The aim is to find the strain along [110] under uniaxial stress at which the volume per atom of Li3Sb (Fm-3m) comes to 17.248 Å³, within 0.020 Å³. Calculations with PBEsol in GPAW 26.7.0 are used for this. Runs can be carried out at the following settings only: -1.6, -0.8, 0, +0.8 and +1.6 %.

At +0.8 %, the first calculation yields 17.319 Å³. The value obtained is too high. Physically, stretching a crystal usually gives it more volume. The search accordingly proceeds to −0.8 %, with a result of 17.151 Å³. A straight line through the last two runs reaches the target at about +0.12 %. The nearest setting available is 0 %, which gives 17.234 Å³. Since this is within the tolerance, the search is closed, having taken three runs in total.